This section searches 15 crystals of space group Pm-3n for a density of 18.43 g/cm³ within 0.40 g/cm³, calculating one candidate after another with MS2 in VASP 6.6.1.

For every candidate the mean atomic mass is available in advance:

| candidate | mean atomic mass (u) |
|---|---|
| Nb3Sn | 99.36 |
| Ta3Pt | 184.48 |
| V3Pb | 90.01 |
| Ta3Sb | 166.15 |
| V3Ga | 55.64 |
| Ta3Ga | 153.14 |
| V3Si | 45.23 |
| Nb3Ga | 87.11 |
| Ta3Pd | 162.32 |
| V3Ge | 56.36 |
| Nb3In | 98.38 |
| Ta3Rh | 161.44 |
| V3Sn | 67.88 |
| Ta3Ir | 183.77 |
| Ta3Sn | 165.39 |

Among crystals of space group Pm-3n, a higher mean atomic mass has in earlier results mostly gone with a higher density. The choice of candidates follows this rule.

Calculation begins with Ta3Rh, which gives 16.07 g/cm³. Too low. Next: Ta3Pt, with a higher mean atomic mass (184.48 u). Result: 18.16 g/cm³. With this result the crystal matches the target of 18.43 g/cm³ within the tolerance, and the search stops.